Which of 12 crystals of space group P3m1 has a band gap of 0.144 eV, within 0.030 eV, is examined here with PBEsol+D3 in SIESTA, the band gap being calculated for one candidate at a time. The crystal structures had previously been relaxed with PBE+D3(BJ).

The following table gives the mean atomic mass of every candidate, which is known in advance.

| candidate | mean atomic mass (u) |
|---|---|
| GaIn3S4 | 68 |
| GaTlS2 | 85 |
| GaIn3Se4 | 91 |
| Al2Tl2Se3S | 91 |
| Ga8TeSe7 | 77 |
| Bi2SbTe3 | 154 |
| GeSeS | 61 |
| Ga2TeSe | 87 |
| BiSbS2 | 99 |
| SnSeS | 77 |
| GaIn3Te4 | 116 |
| Ga4Se3S | 68 |

In earlier results for crystals of space group P3m1, crystals with a higher mean atomic mass were mostly found to have a smaller band gap, and this was taken into account in choosing the next candidate.

Calculation of Ga4Se3S as the first candidate yields 0.907 eV.

The value is too high, and Bi2SbTe3, having a higher mean atomic mass of 154 u, is therefore examined. It gives 0.000 eV.

The result lies below the target. Accordingly, GaIn3Te4, whose mean atomic mass of 116 u is lower, is calculated next and gives 0.149 eV.

The target of 0.144 eV is reached within the tolerance, and the search was completed after three runs with this crystal.